To find which of 9 crystals of space group P2/m that contain selenium reaches a lattice parameter b of 3.7138 Å within 0.0300 Å, the lattice parameter b is calculated for one candidate after another with PBEsol in CP2K 2026.2.

The mean atomic mass of each candidate is already known and is listed below.

```
candidate     mean atomic mass (u)
Pb4TeSeSO                      135
ZrCrAgSe4                       81
TaNbSe5                         96
AuBiSe4                        120
Ge2Sn4Te3Se3                   103
Pb4TeSeS2                      137
NbVMo2Se8                       81
SnPbTeSe                       133
CsLuSeS                        105
```

Trend from earlier results, limited to crystals of space group P2/m that contain selenium: higher mean atomic mass, mostly larger lattice parameter b. Candidates are picked accordingly.

First calculated: TaNbSe5, at 3.9421 Å. Too high. The next choice is ZrCrAgSe4, whose mean atomic mass is lower at 81 u. It yields 3.7295 Å. It matches the target of 3.7138 Å. Search complete after two runs.